### Finding a target band gap among crystals of space group P-43m

The aim is to find, among 10 crystals of space group P-43m, one with a band gap of 1.91 eV, within 0.08 eV. Candidates are calculated one by one with PBE in the unnamed code. Previously calculated formation energy for each candidate:

| candidate | formation energy (eV/atom) |
|---|---|
| ZnCd3Te4 | -0.4556 |
| SiGe4Sn3 | 0.0583 |
| NaSc3HgAs4 | -0.5304 |
| Ga3InP4 | -0.3638 |
| Ga4PN3 | -0.2374 |
| Al5Ga3Au4 | -0.3525 |
| Sc3GaN4 | -1.2481 |
| TaCu3S4 | -0.6292 |
| In4P3N | -0.0554 |
| Hg4Te3Se | -0.1731 |

Earlier results for crystals of space group P-43m show that those with a higher formation energy mostly have a smaller band gap. This guides the choice. For ZnCd3Te4, the first candidate, the band gap comes out as 0.67 eV. Too low. The next choice is Sc3GaN4, whose formation energy is lower at -1.2481 eV/atom. It yields 1.94 eV. This crystal meets the criterion, so no further candidates are checked.